# Screening crystals that contain gallium for a target band gap

Which of 13 crystals that contain gallium has a band gap of 1.1 eV, within 0.1 eV? The candidates were calculated one at a time with PBEsol in VASP 6.6.1 to answer this.

For each candidate, the volume per atom is already known from previous calculations and is shown below.

| candidate | structure | volume per atom (Å³) |
|---|---|---|
| AlGaInBAs4 | P1 | 21.6 |
| AlGa3Sb4 | Amm2 | 28.7 |
| Ga2O | P-3m1 | 14.9 |
| GaO | P6_3/mmc | 13.1 |
| Ga3InP4 | Cm | 21.4 |
| ScGa3P4 | Cmmm | 17.1 |
| Ga2AsP | P6_3/mmc | 17.6 |
| Ga2O3 | R-3c | 9.7 |
| Ga3AlN4 | Cm | 11.1 |
| GaAlN2 | P1 | 10.9 |
| GaSb2 | I4/mcm | 24.3 |
| GaSb | I-4m2 | 22.9 |
| MgGaF5 | Pm | 13.3 |

Earlier results for crystals that contain gallium show that those with a larger volume per atom mostly have a smaller band gap, and this guided the choice of candidates.

The first calculation, for ScGa3P4, gives a band gap of 0.0 eV. To raise the value, the search moves to a smaller volume per atom and takes GaO (13.1 Å³), which gives 1.1 eV. The value is close enough to 1.1 eV to identify this crystal as the one sought, after two runs.